A wanted maximum zone-centre phonon frequency without LO shift among crystals of space group Pmm2: search notes

Among 11 crystals of space group Pmm2, I want the one whose maximum zone-centre phonon frequency without LO shift comes to 137 cm⁻¹ within 10 cm⁻¹. The maximum zone-centre phonon frequency without LO shift is calculated with PBE+D3(BJ) in CP2K, candidate by candidate.

The mean nearest-neighbour distance of every candidate is known from earlier calculations. I list them here.

```
candidate,mean nearest-neighbour distance (Å)
AlInBiAs,2.6188
Al4SbAs3,2.4835
SrCaPI,2.8617
CdSnTeSe,2.8552
CdHgTeSe,2.7213
CdHgPCl,2.5288
GaInSbN,2.2281
ZnCdTeSe,2.5827
Cd3HgSe2S2,2.5880
CdPbTeSe,2.8010
GaSbAsN,2.2386
```

I go by a trend from earlier results for crystals of space group Pmm2: the ones with a larger mean nearest-neighbour distance mostly have a lower maximum zone-centre phonon frequency without LO shift. The first crystal I calculate is CdHgTeSe, with a maximum zone-centre phonon frequency without LO shift of 173 cm⁻¹. Too high, so next a crystal with a larger mean nearest-neighbour distance: CdPbTeSe, at 2.8010 Å. It gives 163 cm⁻¹. Since the value is too high, I pick CdSnTeSe, whose mean nearest-neighbour distance is larger at 2.8552 Å. Result: 131 cm⁻¹. This is the crystal I was looking for, and the search ends after three runs.